One candidate at a time, rVV10 calculations in VASP give the minimum direct gap of 9 crystals that contain zirconium, until one reaches 2.366 eV within 0.100 eV. Before these calculations, the crystal structures had been relaxed with PBE. The table below gives the known mean atomic mass of every candidate.

```
candidate	structure	mean atomic mass (u)
ZrTiPb2O6	Pmm2	65
Sr2ZrTiO6	Pmm2	41
ZrTiSn2O6	Pmm2	47
ZrO2	P4_2/nmc	41
Sr2Zr2Se5O	Amm2	77
ZrCdB2O6	R-3	32
Ba2ZrTiO6	Pmm2	51
ZrTi3O8	Cm	30
ZrSiC2	P6_3mc	36
```

For crystals that contain zirconium, previous calculations show a trend: as the mean atomic mass rises, the minimum direct gap mostly falls. A higher mean atomic mass therefore suggests a smaller minimum direct gap.

1. The calculation for Ba2ZrTiO6, the first candidate, gives 2.739 eV.
2. The result is above the target. We turn to ZrTiPb2O6, whose mean atomic mass is higher at 65 u, and obtain 2.375 eV.

With a value this close to the target of 2.366 eV, this crystal is the answer, found after two runs.